### Screening crystals of space group R-3 for a given band gap

Using r2SCAN in VASP 6.6.1, I calculate the band gap of one candidate at a time, looking among 11 crystals of space group R-3 for a value of 3.41 eV within 0.20 eV. I used structures that had already been relaxed with PBEsol. The mean atomic mass is already known for each candidate, as listed below.

| candidate | mean atomic mass (u) |
|---|---|
| Li2NbSbO6 | 32 |
| CuSnF6 | 37 |
| ScInO3 | 42 |
| LiAsO3 | 26 |
| La2ScFeO6 | 47 |
| Ba2SrWO6 | 64 |
| SiPbB2O6 | 35 |
| MgCdC2O6 | 26 |
| BaBiO3 | 79 |
| MgTiO3 | 24 |
| La2AlRuO6 | 50 |

Guide for the choice: in earlier results for crystals of space group R-3, crystals with a higher mean atomic mass have mostly had a smaller band gap.

Starting with La2AlRuO6, I obtain 0.00 eV. Below the target, so the next candidate should have a lower mean atomic mass. LiAsO3, at 26 u, gives 4.29 eV. The linear estimate from the last two runs is a mean atomic mass near 31 u. The closest remaining candidate is Li2NbSbO6, at 32 u. It gives 3.32 eV. This crystal fits the requirement. Search complete.